Here we search for the strain along [111] under uniaxial stress that gives CdTe (zinc blende) a volume per atom of 36.321 Å³, to within 0.020 Å³. The calculations are done with PBE, using the unnamed plane-wave code. Before we look for an answer, keep in mind that calculations can only be run at a fixed set of settings, namely -1, -0.5, 0, +0.5 and +1 %.

The search starts at +1 %, where the result is 36.402 Å³. Let us use what we know from physics. The current value is too high, and stretching a crystal usually gives it more volume. That points us toward 0 %, and the calculation gives 36.237 Å³. A straight line through the last two runs reaches the target at about +0.51 %. The nearest setting available is +0.5 %, and it gives 36.320 Å³. Because this is within the tolerance, the search is finished after three runs.